## Finding the biaxial strain in the (001) plane that gives BaSrTi2O6 (P4mm) the wanted minimum direct gap

At which biaxial strain in the (001) plane does the minimum direct gap of BaSrTi2O6 (P4mm) come to 4.036 eV, within 0.007 eV? Calculations with PBE0+D3(BJ)-ATM in the unnamed code answer this. Structural relaxation was done in advance with PBE, and these calculations start from the relaxed structures. Calculations can be run only at the following settings: -1.6, -0.8, 0, +0.8 and +1.6 %.

The search begins at 0 %. The result is 4.098 eV. The value is above the target. With only one run it is not yet clear which direction lowers it, so the next run is at -1.6 %, which gives 4.174 eV. A linear estimate from the last two runs puts the target at about +1.31 %. We run the nearest available setting, +1.6 %, and get 4.036 eV. That is within the accepted range of the target, so the search finishes here.

The runs discussed so far are summarized below, in the sequence in which they were performed.

```
strain (%)  minimum direct gap (eV)
0                             4.098
-1.6                          4.174
1.6                           4.036
```